At which biaxial strain in the (0001) plane does the strain normal to the plane of NbAlN2 (P-3m1) come to 0.4 %, within 0.1 %? I settle this with r2SCAN calculations in the unnamed code. The protocol allows runs at -2.4, -1.2, +1.2 and +2.4 % and at no other settings.

My first calculation is at +1.2 %, with a result of −0.4 %.
So far the value is too low. It is known that a crystal that is stretched in a plane usually gets thinner across it. I therefore choose −1.2 % as the next setting and obtain 0.4 %.
This is close enough to 0.4 %, so no further run is needed.